**Screening crystals of space group C2/m by volume per atom**

To find which of 9 crystals of space group C2/m reaches a volume per atom of 30.94 Å³ (within 0.50 Å³), I calculated candidates one after the other using r2SCAN+D4 in VASP 6.6.1.

Here are the known values of the mean atomic mass for all the candidates.

\begin{tabular}{lr}
\hline
candidate & mean atomic mass (u) \\
\hline
Bi2Sb2Te3Se3 & 128.12 \\
BiBr & 144.44 \\
Ga2Se5 & 76.33 \\
MgZnO2 & 30.42 \\
BiS2 & 91.03 \\
Cd3Bi2S2Cl8 & 73.53 \\
BiI & 167.94 \\
Zn3Bi2S2Cl8 & 64.12 \\
Hg3Bi2S2Cl8 & 91.16 \\
\hline
\end{tabular}

To choose, I relied on what earlier results show for crystals of space group C2/m: where the mean atomic mass is higher, the volume per atom is mostly larger too. Starting with BiBr, I got a volume per atom of 35.33 Å³. Too high, so I picked Bi2Sb2Te3Se3, whose mean atomic mass of 128.12 u is lower. Its result was 31.16 Å³. Since this is within the tolerance, this crystal is the answer, found after two runs.